Among 11 crystals of space group Pm-3m that contain bromine, the search looks for a linear thermal expansion coefficient at 300 K of 42.03 ×10⁻⁶/K, allowing 0.20 ×10⁻⁶/K. Each candidate is calculated separately with PBEsol in VASP 6.6.1. Known values of the formation energy, from previous calculations, for all candidates:

```
candidate  formation energy (eV/atom)
CsRb3Br4                      −1.8612
CsK3Br4                       −1.8347
Rb4BrCl3                      −1.9420
Cs3RbBr4                      −1.8845
Li3BrO                        −1.7886
Na4I3Br                       −1.4649
Na4IBr3                       −1.5923
Rb4I3Br                       −1.6850
Na4Br3Cl                      −1.7077
Rb4Br3Cl                      −1.8824
Rb4IBr3                       −1.7909
```

Among crystals of space group Pm-3m that contain bromine, a higher formation energy has mostly gone with a larger linear thermal expansion coefficient at 300 K in earlier results. The search uses this as a guide.

Run 1: Rb4Br3Cl, with a linear thermal expansion coefficient at 300 K of 40.18 ×10⁻⁶/K. Below target, so the next candidate is CsK3Br4, with a higher formation energy of −1.8347 eV/atom. It gives 41.97 ×10⁻⁶/K. This crystal is the one sought, and the search stops after two runs.